The following runs, performed with PBEsol in VASP 6.6.1, seek the strain along [100] under uniaxial stress that brings the volume per atom of GaAlSb2 (Cm) to 29.56 Å³, with a tolerance of 0.03 Å³. Calculations are available only at the following settings: 0, +1.2, +2.4 and +3.6 %.

A first calculation at 0 % returns 28.95 Å³. So far the result is too low. It is known that stretching a crystal usually gives it more volume. The search therefore moves to +2.4 %, which yields 29.35 Å³. A straight line through the last two runs reaches the target at about +3.7 %. The nearest available setting is +3.6 %, which gives 29.55 Å³. The result is within the tolerance, so no further run is needed. In total, three runs were made.